Using GPAW 26.7.0 with PBEsol, the search determines the share of Hf replaced by Zr at which the mean nearest-neighbour distance of HfRe2 (P6_3/mmc) equals 2.7304 Å, within a tolerance of 0.0006 Å. Runs are possible only at the following settings: 0, 25, 50, 75 and 100 %.

The first run, at 25 %, gives 2.7242 Å.

This is too low, and a single run does not show which way the setting should move, so a second run follows at 50 %. It gives 2.7270 Å.

The linear estimate from the last two runs is about 80 %. Taking the nearest available setting, 75 %, the calculation gives 2.7306 Å.

This meets the target within the allowed tolerance, and the search ends with three runs in total.